Our task is to find the biaxial strain in the (001) plane at which CsLiH4SO5 (Cm) has a band gap of 4.507 eV, within 0.030 eV. Calculations with r2SCAN+rVV10, run in VASP 6.6.1, will answer it. Before these calculations, the structures were relaxed with a different method, PBE. Only the settings -3, -1.5, 0, +1.5 and +3 % are open to calculation, and no values in between can be tried.

At 0 %, the starting point, the result is 4.828 eV. The value is too high, but from one run we cannot tell the direction. So we try +1.5 %, which gives 4.675 eV.

A straight line through the last two runs reaches the target at about +3.1 %. The nearest setting available is +3 %, which gives 4.519 eV. The search is finished, since this value is close enough to 4.507 eV. It took three runs.